# Search over share of C replaced by N for a given lattice parameter a of HfC (rock salt)

The question addressed here is at which share of C replaced by N the lattice parameter a of HfC (rock salt) comes to 4.496 Å, allowing a deviation of 0.006 Å. Calculations with MS2, run in VASP, are used to answer it. The settings available for runs are 0, 25, 50, 75 and 100 %, and each run uses exactly one of them.

Starting at 0 %, the value obtained is 4.612 Å. The search began at one end of the settings, where the result turned out too high. Only one direction was left open after that, and the following run, at 25 %, gave 4.583 Å. A straight line through the last two runs reaches the target at about 100 %. The nearest available setting is 100 %, and the run there gives 4.496 Å. As this lies within the tolerance of the target, the search ended at this point.